For AlSb (zinc blende), the biaxial strain in the (001) plane is sought at which the density equals 4.320 g/cm³ to within 0.007 g/cm³. The runs were made in SevenNet with SevenNet-l3i5+D3(BJ). Calculations can be carried out only at the following settings: -4.5, -3, -1.5 and 0 %.

A first run was made at -1.5 %, giving 4.269 g/cm³. The result so far is too low. Given that stretching a crystal usually lowers its density, the appropriate next setting is -3 %, and the value obtained with it is 4.315 g/cm³. The value is accepted, since it falls within the tolerance of the target. The search ends after two runs.